Tuning the volume per atom of Fe2Ni3Pd3 (Pm) by biaxial strain in the (001) plane

Goal: find the biaxial strain in the (001) plane that brings the volume per atom of Fe2Ni3Pd3 (Pm) to 12.629 Å³ within 0.020 Å³, using PET-OMat-S calculations in UPET. Only the following settings can be run: -1.5, -0.75, 0, +0.75 and +1.5 %.

A first calculation at 0 % yields 12.866 Å³. It is known that stretching a crystal usually gives it more volume. The value I have is too high, so I stepped to -0.75 % on the appropriate side and obtained 12.743 Å³. The straight line through the last two results meets the target at about -1.45 %. At -1.5 %, the closest setting, the result is 12.629 Å³. This is close enough to the target of 12.629 Å³, and the search ends after three runs.